The goal is a Fermi velocity of 5.36 ×10⁵ m/s for LaCu2 (P6/mmm), give or take 0.01 ×10⁵ m/s. The question is what pressure gets there. We use PBEsol calculations in Quantum ESPRESSO to find out. Runs were possible at a fixed set of settings only. These were 0, 1.5, 3, 4.5 and 6 GPa.

At 0 GPa, the calculation gives 5.51 ×10⁵ m/s. The search began at an extreme setting. The result came out too high. Only settings on one side can bring it down, so 3 GPa is next. The new value is 5.46 ×10⁵ m/s. The change helped but fell short. A run further along, at 6 GPa, gives 5.37 ×10⁵ m/s. The value is within the tolerance. No further runs are needed.